Adjusting the strain along [11-20] under uniaxial stress to give TaNb3N4 (P-6m2) a chosen density

Here I looked for the strain along [11-20] under uniaxial stress that gives TaNb3N4 (P-6m2) a density of 10.061 g/cm³, allowing a deviation of 0.008 g/cm³. All runs used PBE in VASP. Keep in mind that we can only run the calculations at -1.6, -0.8, 0, +0.8 and +1.6 %, so the answer has to be one of those settings.

I started at 0 %, which gives 9.980 g/cm³. The current result is too low, and stretching a crystal usually lowers its density. Putting those two together, the next setting to try was -0.8 %. It gave 10.021 g/cm³. Drawing a straight line through the last two results puts the target at roughly -1.58 %. The closest setting I could use is -1.6 %, and it gives 10.062 g/cm³. Since this is within the tolerance, the search is finished, with three runs in total.